### Selection of crystals that contain gallium by transverse speed of sound

The objective is to find, among 12 crystals that contain gallium, a crystal whose transverse speed of sound is 2.80 km/s within 0.08 km/s. Each candidate is calculated separately with WC in SIESTA.

The mean atomic masses of the candidates are known beforehand and are tabulated below.

| candidate | structure | mean atomic mass (u) |
|---|---|---|
| Al3Ga | Cmmm | 37.7 |
| Y2GaN3 | I4/mmm | 48.3 |
| AlGaAg2Te4 | I-4 | 102.9 |
| TiGa | P4/mmm | 58.8 |
| Ga3CuP2Se2 | P-4m2 | 61.6 |
| GaAlSb2 | P3m1 | 85.1 |
| AlGaBi2 | P3m1 | 128.7 |
| GaSb | wurtzite | 95.7 |
| GaAs | zinc blende | 72.3 |
| GaAlP2 | P-4m2 | 39.7 |
| GaCuSe2 | I-42d | 72.8 |
| Ga4Sb3P | P-43m | 84.4 |

Earlier results for crystals that contain gallium show that those with a higher mean atomic mass mostly have a lower transverse speed of sound. This guides the choice of the next candidate.

The first candidate is AlGaAg2Te4, whose transverse speed of sound comes out as 1.65 km/s. With the result too low, a candidate with a lower mean atomic mass is selected, namely TiGa at 58.8 u. It yields 3.38 km/s. A straight line through the last two results puts the target at a mean atomic mass of about 73.6 u. Of the remaining candidates, GaCuSe2 comes nearest (72.8 u), and it gives 2.15 km/s. Using a linear estimate from the last two results, the target corresponds to a mean atomic mass of about 65.4 u. Ga3CuP2Se2 is closest with 61.6 u, and its calculation yields 2.78 km/s. The crystal sought has thus been found after four runs.